Which of the films that contain zinc has the wanted surface energy

Question: which of the 11 films that contain zinc reaches a surface energy of 0.16 J/m², within 0.03 J/m²? It is answered by calculating one candidate at a time with CHGNet 0.3.0 in the chgnet package.

Given data: the mean nearest-neighbour distance of every candidate, taken from earlier calculations.

```json
[
  {"candidate": "SrZn2As2(11-20)", "crystal structure": "P-3m1", "film": "6.4 Å", "mean nearest-neighbour distance (Å)": 2.6187},
  {"candidate": "Mg3ZnCd2Te6(010)", "crystal structure": "Cm", "film": "6.8 Å", "mean nearest-neighbour distance (Å)": 2.7123},
  {"candidate": "Sr2ZnWO6(010)", "crystal structure": "P2_1/c", "film": "8.4 Å", "mean nearest-neighbour distance (Å)": 2.0006},
  {"candidate": "Zn2SeS(11-20)", "crystal structure": "R3m", "film": "5.8 Å", "mean nearest-neighbour distance (Å)": 2.3399},
  {"candidate": "ZnSe(10-10)", "crystal structure": "wurtzite", "film": "10.5 Å", "mean nearest-neighbour distance (Å)": 2.4317},
  {"candidate": "ZnCdO2(11-20)", "crystal structure": "R3m", "film": "6.9 Å", "mean nearest-neighbour distance (Å)": 1.9900},
  {"candidate": "ZnCd3Se2S2(010)", "crystal structure": "Cm", "film": "10.4 Å", "mean nearest-neighbour distance (Å)": 2.4699},
  {"candidate": "MgZn2CdO4(010)", "crystal structure": "Amm2", "film": "11.8 Å", "mean nearest-neighbour distance (Å)": 1.9747},
  {"candidate": "ZnHgTeSe(11-20)", "crystal structure": "R3m", "film": "4.4 Å", "mean nearest-neighbour distance (Å)": 2.5233},
  {"candidate": "Zn2CdTe3(11-20)", "crystal structure": "P3m1", "film": "8.9 Å", "mean nearest-neighbour distance (Å)": 2.6507},
  {"candidate": "ZnTe(110)", "crystal structure": "zinc blende", "film": "8.7 Å", "mean nearest-neighbour distance (Å)": 2.6167}
]
```

Guide for the choice: in earlier results for films that contain zinc, the surface energy is mostly lower where the mean nearest-neighbour distance is larger. The first candidate is Zn2CdTe3(11-20), with a surface energy of 0.07 J/m². The result lies below the target, so ZnTe(110), whose mean nearest-neighbour distance is smaller at 2.6167 Å, is tried. It gives 0.09 J/m². That is too low, so a crystal with a smaller mean nearest-neighbour distance comes next: ZnHgTeSe(11-20), with a mean nearest-neighbour distance of 2.5233 Å. It gives 0.07 J/m². The result for ZnHgTeSe(11-20) moved away from the target, against the rule of thumb, so mean nearest-neighbour distance is not all that counts. The search continues. To bring the value up, ZnCd3Se2S2(010) is taken next, since its mean nearest-neighbour distance is smaller (2.4699 Å). The result is 0.18 J/m². The search therefore ends here, after four runs, with the crystal that reaches 0.16 J/m².